Using LDA in Elk, the effective electron mass is calculated for candidates from a set of 9 crystals that contain fluorine, one after another, until one reaches 0.40 mₑ within 0.02 mₑ. All structures had first been relaxed using PBEsol, and these calculations start from the relaxed geometries.

Values of the band gap for the candidates are known from earlier calculations and are collected below.

| candidate | structure | band gap (eV) |
|---|---|---|
| InF3 | ReO3 type | 3.59 |
| YF3 | ReO3 type | 7.06 |
| RbBr2F | P4/mmm | 1.34 |
| LiF | rock salt | 8.95 |
| AlF3 | ReO3 type | 7.38 |
| CsPbF3 | cubic perovskite | 2.55 |
| CsSrF3 | cubic perovskite | 6.11 |
| HfNF | half-Heusler | 3.79 |
| CsCaF3 | cubic perovskite | 6.92 |

Earlier results for crystals that contain fluorine indicate that the band gap and the effective electron mass mostly rise together. Candidates with a larger band gap are therefore expected to have a larger effective electron mass.

The first candidate is LiF, whose effective electron mass comes out as 0.91 mₑ.

Since the result is above the target, a crystal with a smaller band gap is chosen next. This is InF3, whose band gap is 3.59 eV, and its result is 0.40 mₑ.

Since this result is within the tolerance of the target value, the search among the candidates is complete.